# Volume per atom of BaSnO3 (cubic perovskite) and the biaxial strain in the (001) plane required for a given value

Which biaxial strain in the (001) plane gives BaSnO3 (cubic perovskite) a volume per atom of 14.472 Å³, to a tolerance of 0.020 Å³? Runs with PBE+D3 in VASP settle the question. Runs can be performed only at -0.5, 0, +0.5 and +1 %.

Starting at 0 %, one obtains 14.373 Å³. It is known that stretching a crystal usually gives it more volume. With the current value too low, the appropriate next setting is therefore +1 %, giving 14.578 Å³. A straight line through the last two runs reaches the target at about +0.48 %. The nearest available setting, +0.5 %, gives 14.475 Å³. That result lies within the tolerance, and the search is complete.